# Matching a required band gap within crystals of space group R3 that contain nitrogen

The search covers 12 crystals of space group R3 that contain nitrogen. Band gap is calculated successively with HSE06@PBE in GPAW until a value within 0.1 eV of 2.5 eV is found. Before the property calculations, each structure was relaxed with PBEsol. Mean atomic mass is already known for each candidate:

```
candidate   mean atomic mass (u)
AlIn2N3                    49.77
Y2AlN3                     41.14
Zr3Si3N8                   33.57
GaIn3C6N12                 29.74
Ga3InC6N12                 25.64
Al2Ga3InN6                 38.50
Ge3Sn3N8                   49.01
AlB5N6                     13.76
Zr3Ge3N8                   43.12
AlGa2N3                    34.74
Ga5InN6                    45.62
AlGa5N6                    38.30
```

In earlier results for crystals of space group R3 that contain nitrogen, mean atomic mass and band gap mostly move in opposite directions: a higher mean atomic mass means a smaller band gap. This informs which candidate is tried.

AlB5N6 is calculated first. Result: 6.6 eV. Since the value is above the target, Ge3Sn3N8 is chosen for its higher mean atomic mass (49.01 u). Result: 1.8 eV. A straight line through the last two results puts the target at a mean atomic mass of about 43.87 u. Of the candidates left, Zr3Ge3N8 comes nearest, at 43.12 u, and it gives 3.4 eV. Linear estimate from the last two results: mean atomic mass ≈ 46.43 u. Nearest remaining candidate: Ga5InN6 (45.62 u), result 2.6 eV. The crystal sought has been found, after four runs.